Our target is a lattice parameter c of 5.5133 Å for GePbB2C (Ima2), with a tolerance of 0.0100 Å. The quantity to vary is the pressure. Calculations are done with MACE-MPA-0 in MACE. The calculations are limited to the settings 0, 3, 6, 9 and 12 GPa.

A first calculation at 12 GPa yields 5.3849 Å. Physics helps here: pressure usually shortens the lattice parameters. The current value is too low. So we move to 6 GPa. Its result is 5.4316 Å.

The last step went the right way, but not far enough. We continue to 0 GPa. This gives 5.5433 Å. A straight line through the last two runs reaches the target at about 1.6 GPa. The nearest available setting is 3 GPa. It gives 5.4790 Å. The settings 0 GPa and 3 GPa are neighbours. The target 5.5133 Å lies between their results. Neither result is within the tolerance, however. The closer of the two is 0 GPa, with 5.5433 Å. A straight line between the two results reaches the target at about 1.4 GPa.